Problem: find a crystal among 13 crystals that contain rubidium with a band gap of 6.97 eV, within 0.20 eV. Method: calculate the band gap with LDA in SIESTA, candidate by candidate. The structures used here come from an earlier relaxation with r2SCAN.

The following table gives the known mean atomic mass for each candidate.

```
candidate    structure  mean atomic mass (u)
Rb2GePbO4           C2                    64
CsRbAgAuCl6      F-43m                    74
CsRbPdBr5Cl       Imm2                    84
Rb2KInF6         Fm-3m                    44
Rb6Br5Cl          C2/m                    79
Rb3LiO2          Pn-3m                    49
Rb4SiO4            P-1                    48
CsRbAgAsCl6      F-43m                    61
CsRbPdCl6        F-43m                    60
Rb2NaAlF6        Fm-3m                    33
CsRbPdBrCl5       Imm2                    65
CsRbPdBr6        F-43m                    89
RbBiO2            R-3m                    82
```

For crystals that contain rubidium, earlier results show that mean atomic mass and band gap mostly move in opposite directions: a higher mean atomic mass usually means a smaller band gap. The choice follows from this.

The first candidate is CsRbPdBr6, with a band gap of 0.36 eV.

The result is below the target. We therefore turn to a crystal with a lower mean atomic mass, namely Rb2NaAlF6 (33 u), and obtain 6.84 eV.

The search is therefore complete after two runs, and this crystal is the answer.